## Search over share of N replaced by C for a target mean nearest-neighbour distance in ScN (rock salt)

Goal: find the share of N replaced by C at which ScN (rock salt) has a mean nearest-neighbour distance of 2.2598 Å within 0.0040 Å, using PBE calculations in VASP 6.6.1. At settings other than 0, 25, 50, 75 and 100 %, no runs can be done.

With 50 % as the starting point, the value is 2.2969 Å.

Since the value is too high and a single run cannot tell the direction, 0 % is tried next, giving 2.2590 Å. This falls within the tolerance, so the search for 2.2598 Å ends with two runs.